Density of InCuAgSn (Pm) as a function of pressure

Task: find the pressure that brings the density of InCuAgSn (Pm) to 8.248 g/cm³ (tolerance 0.010 g/cm³). Method: PBE, program: the unnamed code. The calculations are restricted to the settings 0, 0.5, 1 and 2 GPa.

First run: 0 GPa, result 7.981 g/cm³. The value so far is too low. Since pressure raises the density, the next run uses 0.5 GPa. It gives 8.050 g/cm³. A straight line through the last two runs reaches the target at about 1.93 GPa. The nearest available setting is 2 GPa, which gives 8.243 g/cm³. The deviation from the target 8.248 g/cm³ is within the tolerance. The search ends here.